The task is to find, among 9 indium-doped crystals that contain tellurium, one with a substitution energy of 0.44 eV, within 0.02 eV. Candidates are calculated one after another with MACE-MPA-0+D3(BJ) in MACE. The change in volume per atom of each candidate is known from earlier calculations and is listed in the table below.

| candidate | crystal structure | defect | change in volume (%) |
|---|---|---|---|
| ZnSnTe2 | R3m | In-doped, cell of 28 atoms | 1.54 |
| ZnHg2Te3 | C2 | In-doped, cell of 24 atoms | -0.26 |
| BiSbTe2 | P3m1 | In-doped, cell of 36 atoms | -0.15 |
| WMoTeSe3 | P3m1 | In-doped, cell of 24 atoms | 2.39 |
| HgZnTe2 | R3m | In-doped, cell of 28 atoms | 1.61 |
| ZnCdTe2 | P3m1 | In-doped, cell of 32 atoms | -0.30 |
| ZnTe | zinc blende | In-doped, cell of 32 atoms | 0.46 |
| Zn4TeSe3 | P-43m | In-doped, cell of 32 atoms | 1.21 |
| MgZnTe2 | R3m | In-doped, cell of 28 atoms | 0.12 |

Among indium-doped crystals that contain tellurium, a larger change in volume per atom has mostly gone with a higher substitution energy in earlier results. This guides which candidate to try next.

We start with In-doped HgZnTe2, which gives 0.53 eV. This is too high, so we move to a crystal with a smaller change in volume per atom: In-doped Zn4TeSe3, with 1.21 %. It gives 0.63 eV. This goes against the rule: In-doped Zn4TeSe3 is further from the target, not closer. The change in volume per atom evidently does not decide everything, and the search goes on. Since the result is above the target, the next candidate should have a smaller change in volume per atom. We choose In-doped ZnTe (0.46 %), which gives 0.44 eV. That is within the tolerance, so the search ends with this crystal.